Calculations with PET-OMat-S in UPET were used to find which of 13 crystals of space group R3m has a mean nearest-neighbour distance of 2.749 Å, within 0.030 Å. We calculated one candidate at a time. The following table lists the mean atomic mass, which is known for every candidate.

| candidate | mean atomic mass (u) |
|---|---|
| NaBiSeS | 85.75 |
| Li3Ti2Ir3B | 78.22 |
| Hf2Nb2N3 | 83.54 |
| Al5Sb4P | 65.29 |
| GaAgBrN | 67.88 |
| MgFe4NiO8 | 31.03 |
| LiScS2 | 29.00 |
| Cd4HgSe4S | 99.82 |
| MgCoO2 | 28.81 |
| YAuTe2 | 135.27 |
| Ge3Sn3C2 | 74.76 |
| TaNbMo3 | 112.34 |
| Al3Ga2Sb4P | 73.84 |

For crystals of space group R3m, earlier results indicate that the mean nearest-neighbour distance is mostly larger where the mean atomic mass is higher. The choice of candidates follows this trend. Ge3Sn3C2 was calculated first and gave a mean nearest-neighbour distance of 2.285 Å. The last result fell short of the target. We therefore moved to a higher mean atomic mass and calculated TaNbMo3 (112.34 u), obtaining 2.754 Å. It is therefore the crystal that was looked for. The search required two runs.